This record asks which of 11 films that contain oxygen has an ionisation energy of 3.2 eV, to within 0.2 eV. The ionisation energy is calculated for one candidate at a time with HSE06@PBE in GPAW 26.7.0. Geometry relaxation was done separately with r2SCAN, and the resulting structures were used as they stood. Previous calculations supply the band gap of each candidate, shown in the table that follows.

| candidate | crystal structure | film | band gap (eV) |
|---|---|---|---|
| Cs2O(11-20) | R-3m | 8.3 Å | 2.0 |
| LuInO3(10-11) | R-3 | 9.2 Å | 3.3 |
| GeO2(0001) | P3_221 | 7.6 Å | 4.6 |
| LaCO(010) | C2/m | 5.9 Å | 4.3 |
| PbHBrO(100) | Pnma | 3.6 Å | 3.6 |
| ZrSeO(100) | P4/nmm | 3.6 Å | 2.4 |
| MgZn2O3(010) | Imm2 | 9.7 Å | 3.5 |
| LaYO3(10-10) | R32 | 5.2 Å | 3.7 |
| RbO(100) | Immm | 4.2 Å | 2.4 |
| HfSiO4(010) | Cmmm | 13.1 Å | 3.6 |
| SiGeO4(010) | Pc | 7.1 Å | 5.0 |

Among films that contain oxygen, a larger band gap has mostly gone with a higher ionisation energy in earlier results. The search used this as a guide.

The first candidate is MgZn2O3(010), with an ionisation energy of 7.6 eV. The value is above the target, so Cs2O(11-20) is chosen for its smaller band gap of 2.0 eV. Its result is 3.2 eV. The result lies within the tolerance, which makes this the crystal being looked for.